# Target mean nearest-neighbour distance of Lu2Ge2O5 (P-3m1) via control of pressure

This search determines the pressure that brings the mean nearest-neighbour distance of Lu2Ge2O5 (P-3m1) to 2.258 Å, within 0.003 Å. Calculations use PBE and are performed in VASP. Runs are available only at the following settings: 0, 3, 6, 9 and 12 GPa.

Starting at 0 GPa, the result is 2.272 Å. As pressure usually brings the atoms closer together, a value that is too high indicates on which side to continue. The next run uses 6 GPa and yields 2.244 Å. A straight line through the two most recent results crosses the target at approximately 3.0 GPa. Calculated at 3 GPa: 2.257 Å. The tolerance is met. No further runs are made.